The task is to pick, from 9 crystals of space group P4/mmm, one with a Fermi velocity of 3.3 ×10⁵ m/s, allowing 0.2 ×10⁵ m/s either way. The Fermi velocity of each candidate is calculated with WC in Quantum ESPRESSO, one at a time. Keep in mind that a different method, r2SCAN, was used to relax the crystal structures before these calculations were done.

For each candidate we already know the mean atomic mass, as the following table shows.

\begin{tabular}{lr}
\hline
candidate & mean atomic mass (u) \\
\hline
FeNiPt2 & 126.2 \\
ZnPbTeS & 108.1 \\
LiMgH2 & 8.3 \\
TiVCN & 31.2 \\
ZrTiN2 & 41.8 \\
LiCdH2 & 30.3 \\
TaVRu2 & 108.5 \\
Sc2PtIr & 119.3 \\
LiZnH2 & 18.6 \\
\hline
\end{tabular}

A useful guide here comes from earlier results for crystals of space group P4/mmm. In these, a higher mean atomic mass is mostly found together with a lower Fermi velocity, and we chose candidates accordingly.

We start with LiZnH2. Its Fermi velocity is 9.2 ×10⁵ m/s.

That lies above the target, so we move to FeNiPt2, which has a higher mean atomic mass of 126.2 u. The calculation gives 3.3 ×10⁵ m/s.

This is the crystal we were looking for, so the search ends here after two runs.